The aim is to find which of 10 crystals of space group P2_1/c has a mean nearest-neighbour distance of 1.9382 Å within 0.0400 Å. Calculations with PBEsol in VASP treat the candidates one after the other. We list the known mean atomic mass of the candidates below.

```
candidate	mean atomic mass (u)
BaSnS2	80.0
CoAuTe4	127.7
Pt5Se4	143.5
Sn2As2O7	45.4
LaCuS2	66.6
BaGa2As2	85.3
SrSnO2	59.6
Ba2ZrHfS6	73.7
Ni2P2O7	26.5
TiIrO4	50.7
```

Earlier results for crystals of space group P2_1/c show that those with a higher mean atomic mass mostly have a larger mean nearest-neighbour distance, and this guides the choice of candidates.

The search begins with SrSnO2, which yields 2.2096 Å. Since the result is too high, the next candidate has a lower mean atomic mass. Ni2P2O7 (26.5 u) gives 1.6226 Å. A linear estimate from the last two results places the target near a mean atomic mass of 44.3 u. The nearest remaining candidate, Sn2As2O7 with 45.4 u, yields 1.7744 Å. This is too low, so we turn to a crystal with a higher mean atomic mass: TiIrO4, with a mean atomic mass of 50.7 u, gives 1.9451 Å. This crystal is therefore the one we look for, and the search ends.